Among 10 films that contain nickel, we look for a maximum atomic spin moment of 2.77 μB, within 0.10 μB. One candidate at a time, LDA (VWN) calculations in FLEUR give the maximum atomic spin moment. The crystal structures used here are relaxed beforehand with PBE.

The table below lists the density of states near the Fermi level of each candidate from earlier calculations.

<table>
<tr><th>candidate</th><th>crystal structure</th><th>film</th><th>DOS within 0.2 eV of the Fermi level (states/eV per atom)</th></tr>
<tr><td>Fe5Co6Ni9(111)</td><td>–</td><td>10 Å, Co at the surface</td><td>1.04</td></tr>
<tr><td>FeNi3(111)</td><td>–</td><td>10 Å, Ni at the surface</td><td>0.93</td></tr>
<tr><td>NiPdIr(0001)</td><td>–</td><td>13 Å, Pd at the surface</td><td>1.50</td></tr>
<tr><td>Co5Ni2(111)</td><td>–</td><td>14 Å, Ni at the surface</td><td>1.29</td></tr>
<tr><td>NiRhIr(0001)</td><td>–</td><td>13 Å, Rh at the surface</td><td>1.71</td></tr>
<tr><td>Fe5Ni9Pd6(111)</td><td>–</td><td>10 Å, Pd at the surface</td><td>0.85</td></tr>
<tr><td>VCrNi4(010)</td><td>–</td><td>7 Å, Cr at the surface</td><td>1.40</td></tr>
<tr><td>Fe5Ni9Pt6(111)</td><td>–</td><td>10 Å, Pt at the surface</td><td>0.86</td></tr>
<tr><td>Fe2NiRu(110)</td><td>P4/mmm</td><td>4.2 Å</td><td>1.84</td></tr>
<tr><td>MnFeNi2(110)</td><td>Pmmm</td><td>8.3 Å</td><td>0.88</td></tr>
</table>

Earlier results for films that contain nickel suggest a rule of thumb. If the density of states near the Fermi level is higher, the maximum atomic spin moment is mostly smaller, and this steers the search.

First comes NiRhIr(0001), with a result of 0.49 μB. Too low, so we pick FeNi3(111), with a lower density of states near the Fermi level of 0.93 states/eV per atom, and get 2.91 μB. From the last two points, a straight line gave about 0.98 states/eV per atom for the density of states near the Fermi level at the target. Fe5Co6Ni9(111), with 1.04 states/eV per atom, was nearest among those left and gave 2.83 μB. This crystal meets the target of 2.77 μB, so the search ends after three runs.